This section searches 12 crystals of space group I4/mcm for one with a band gap of 1.21 eV to within 0.07 eV, calculating the band gap of each candidate in turn with PBEsol in VASP 6.6.1. For each candidate, the mean nearest-neighbour distance from earlier calculations is as follows.

| candidate | mean nearest-neighbour distance (Å) |
|---|---|
| AlTlSe2 | 2.608 |
| ZrZnO3 | 2.098 |
| InS | 2.686 |
| Ta2Be | 2.509 |
| Th2Sn | 3.212 |
| BaBe2N2 | 1.900 |
| La3In4Cl | 2.977 |
| MnZnO3 | 1.903 |
| Co2Ag | 2.247 |
| Ba4NaSb3O | 2.840 |
| MgHfO3 | 2.090 |
| KAgF4 | 2.046 |

Among crystals of space group I4/mcm, a larger mean nearest-neighbour distance mostly goes with a smaller band gap, according to earlier results. The choice of the next candidate follows this trend. The search begins with AlTlSe2, for which the calculated band gap is 0.35 eV. The result is too low. ZrZnO3, with a smaller mean nearest-neighbour distance of 2.098 Å, follows and gives 0.61 eV. Since the result falls short of the target, the search turns to BaBe2N2, whose mean nearest-neighbour distance is smaller, at 1.900 Å. Its result is 1.24 eV. This meets the target within the tolerance, and the search among the crystals ends here.